Matching a chosen surface energy among films with (100) faces: a worked exercise

The task is to find, among 15 films with (100) faces, a crystal with a surface energy of 0.80 J/m², within 0.04 J/m². The surface energy is computed for one candidate after another, using PBE in GPAW 26.7.0.

We already know the mean nearest-neighbour distance for every candidate from earlier calculations. They are collected in the following table.

| candidate | crystal structure | film | mean nearest-neighbour distance (Å) |
|---|---|---|---|
| YB4(100) | P4/mbm | 3.5 Å | 1.820 |
| CuS2(100) | Pnnm | 11.8 Å | 2.155 |
| AlGa2SbAs2(100) | Imm2 | 8.4 Å | 2.514 |
| HfWO4(100) | I-4m2 | 6.0 Å | 1.910 |
| LaMnFeGe2(100) | I-4m2 | 6.2 Å | 2.516 |
| ZrNiSi2(100) | Pmn2_1 | 3.9 Å | 2.428 |
| GeO2(100) | rutile | 11.2 Å | 1.882 |
| CaCo2P2(100) | I4/mmm | 3.9 Å | 2.227 |
| K5Br2Cl3(100) | C2/m | 6.6 Å | 2.991 |
| GeSnO4(100) | P-42_1m | 4.7 Å | 1.826 |
| ZnGeN2(100) | Pna2_1 | 5.5 Å | 1.828 |
| Ga3Co(100) | P4_2/mnm | 12.5 Å | 2.375 |
| Ga2InAs3(100) | I-4m2 | 10.4 Å | 2.522 |
| Cd2SnTe3(100) | I4/mmm | 6.6 Å | 3.009 |
| SrCoAgAs2(100) | P4/nmm | 8.7 Å | 2.587 |

Earlier results for films with (100) faces show a trend. Those with a larger mean nearest-neighbour distance mostly have a lower surface energy. We use this to guide the choice.

1. We start with CaCo2P2(100). The calculation gives 1.32 J/m².
2. Too high. Next comes SrCoAgAs2(100), with a larger mean nearest-neighbour distance of 2.587 Å. It yields 0.81 J/m².

This is within the tolerance. So this crystal is the one we were looking for.